### Matching a target lattice parameter a within crystals of space group R-3c that contain fluorine

This report follows a search among 10 crystals of space group R-3c that contain fluorine. The target is a lattice parameter a of 5.1314 Å within 0.0300 Å, and we calculate each candidate with PBEsol in Quantum ESPRESSO.

For every candidate, the mean atomic mass is known in advance. The table lists it.

| candidate | mean atomic mass (u) |
|---|---|
| KBe2BO3F2 | 17.10 |
| GaF3 | 31.68 |
| RhF3 | 39.98 |
| AlF3 | 20.99 |
| CrF3 | 27.25 |
| CsSrF3 | 55.50 |
| PdF3 | 40.85 |
| LiNbF3 | 31.37 |
| FeF3 | 28.21 |
| InF3 | 42.95 |

Among crystals of space group R-3c that contain fluorine, a higher mean atomic mass mostly goes with a larger lattice parameter a, according to earlier results. The search uses this to pick candidates.

Our first calculation, for RhF3, yields a lattice parameter a of 4.8850 Å. To bring the value up, we take InF3, a crystal with a higher mean atomic mass of 42.95 u. The result is 5.4097 Å. A linear estimate from the last two results suggests a mean atomic mass of roughly 41.37 u. The closest remaining candidate is PdF3, with 40.85 u, whose calculation yielded 5.1205 Å. The result identifies this crystal as the one sought, which completes the search.